Searching crystals that contain sodium for a wanted formation energy

The target was a formation energy of -2.3733 eV/atom, within 0.0900 eV/atom. The candidates were 14 crystals that contain sodium. I calculated one at a time, with MACE-MPA-0 in MACE.

These are the volumes per atom from earlier calculations, one per candidate.

| candidate | structure | volume per atom (Å³) |
|---|---|---|
| Na7LiSe4 | P-43m | 25.86 |
| CsRb6Na5O12 | Pmm2 | 19.86 |
| NaLiMn2Te4 | Pm | 30.13 |
| KNaHCl | I-4m2 | 24.03 |
| KNaSe | half-Heusler | 32.78 |
| K4Na4I3ClO2 | Amm2 | 30.76 |
| Na2Ga | I4/mcm | 27.60 |
| BaNaZrBiO6 | P4_2/mmc | 15.13 |
| NaInO | P-42m | 21.77 |
| NaLaSn2O6 | C2/m | 17.90 |
| Na2Al3AgO6 | C2/c | 10.27 |
| Na2SnBi5 | I4/mmm | 30.09 |
| NaSnP | P4/nmm | 27.68 |
| Na4B2O5 | C2/c | 11.93 |

Among crystals that contain sodium, a larger volume per atom mostly goes with a higher formation energy. That guides the choice here.

I started with Na2SnBi5, which gave -0.1455 eV/atom. That is too high, so I picked a crystal with a smaller volume per atom: Na4B2O5, at 11.93 Å³. It gave -2.2126 eV/atom. A linear estimate from the last two results points to a volume per atom near 10.52 Å³. The closest remaining candidate is Na2Al3AgO6 (10.27 Å³). The result was -2.4013 eV/atom. That matches -2.3733 eV/atom within the tolerance. This is the one. It took three runs.